The question is which of 13 crystals that contain aluminium has a formation energy of -3.2555 eV/atom, within 0.1000 eV/atom. The formation energy is calculated one candidate at a time with PBEsol in VASP 6.6.1.

The table below gives the volume per atom of each candidate, taken from earlier calculations.

| candidate | structure | volume per atom (Å³) |
|---|---|---|
| AlIn4As4P | Cm | 26.4 |
| Hf2Al3Ir | R-3m | 16.4 |
| AlIn3Sb4 | Pm-3m | 26.5 |
| Al2GaN3 | P6_3mc | 10.8 |
| Al2Ga2In2SbAs5 | C2 | 25.5 |
| Al2InAs2P | Imm2 | 23.7 |
| LuYAl2O6 | P4/mmm | 9.8 |
| ScAl4Ga2InO12 | P1 | 10.7 |
| Sc3AlN4 | P2_1/m | 10.5 |
| Al2In3Sb2P3 | Cm | 26.6 |
| TiNbAl12W2 | I4/mmm | 15.2 |
| AlGaCoPd | P4mm | 12.8 |
| LuMn4Al8 | I4/mmm | 14.1 |

Among crystals that contain aluminium, a larger volume per atom mostly goes with a higher formation energy. The search uses this rule to choose the next candidate.

The calculation for AlIn3Sb4 comes first. It yields 0.0395 eV/atom.

The value is above the target. The next candidate needs a smaller volume per atom. LuYAl2O6 has 9.8 Å³ and gives -3.3116 eV/atom.

This matches the target of -3.2555 eV/atom within the tolerance. It is the crystal that was sought.